**Screening crystals that contain gallium for a given formation energy**

Which of 8 crystals that contain gallium has a formation energy of -0.60 eV/atom, within 0.05 eV/atom? To answer this, I calculated the formation energy of one candidate after another with LDA in VASP 6.6.1.

The table below gives the volume per atom of every candidate, taken from earlier calculations.

```json
[
  {"candidate": "AlGaAs4P3N3", "structure": "P3m1", "volume per atom (Å³)": 18.093},
  {"candidate": "Al2Ga2P3N", "structure": "I-42m", "volume per atom (Å³)": 17.075},
  {"candidate": "Ga2SbP", "structure": "R-3m", "volume per atom (Å³)": 19.257},
  {"candidate": "AlGa3AsN3", "structure": "P3m1", "volume per atom (Å³)": 13.114},
  {"candidate": "ScGaN2", "structure": "C2/m", "volume per atom (Å³)": 10.131},
  {"candidate": "Ga4Sb2AsN", "structure": "R3m", "volume per atom (Å³)": 22.017},
  {"candidate": "ZnGa2O4", "structure": "spinel", "volume per atom (Å³)": 10.088},
  {"candidate": "GaIn3Te2Se2", "structure": "Cm", "volume per atom (Å³)": 30.046}
]
```

To choose among the candidates, I relied on earlier results for crystals that contain gallium: in these, the formation energy is mostly higher where the volume per atom is larger.

Starting with ScGaN2, I obtain -1.29 eV/atom. The value is below the target. Moving to a larger volume per atom, I calculated Al2Ga2P3N, whose volume per atom is 17.075 Å³, and found -0.57 eV/atom. That is within the tolerance of the target, and I stopped the search at this crystal.